The elastic constant C33 of 9 crystals that contain magnesium is calculated one candidate at a time, with r2SCAN in the unnamed code, until one reaches 97 GPa within 10 GPa.

The formation energy of each candidate, known from earlier calculations, is listed below.

| candidate | structure | formation energy (eV/atom) |
|---|---|---|
| LiMgBi | P4/nmm | -0.4506 |
| MgZnCdTe3 | P3m1 | -0.7115 |
| MgSiO3 | R-3 | -2.9595 |
| RbMgBi | P4/nmm | -0.6193 |
| MgCd2Se2S | I-4m2 | -1.0146 |
| MgZn2Se3 | P3m1 | -1.0393 |
| MgWN2 | P6_3/mmc | -1.0751 |
| MgAlInO4 | R3m | -2.6665 |
| MgSn2P2 | R-3m | -0.2506 |

Earlier results for crystals that contain magnesium show that a higher formation energy mostly goes with a lower elastic constant C33. This guides the choice of candidates.

RbMgBi is calculated first and gives 29 GPa.

The value lies below the target, so MgCd2Se2S is chosen for its lower formation energy, -1.0146 eV/atom. It yields 65 GPa.

Following a linear estimate, the target should lie at a formation energy of about -1.3660 eV/atom. No remaining crystal is closer to this than MgWN2, at -1.0751 eV/atom. Its result is 566 GPa.

Too high. Next is a crystal with a higher formation energy: MgZn2Se3, at -1.0393 eV/atom. It gives 108 GPa.

The search ended without a match. From the results and the search rule, the wanted crystal should have a formation energy between -1.0393 eV/atom and -1.0146 eV/atom, but no untried candidate falls in that range. The closest result was that of MgZn2Se3, at 108 GPa.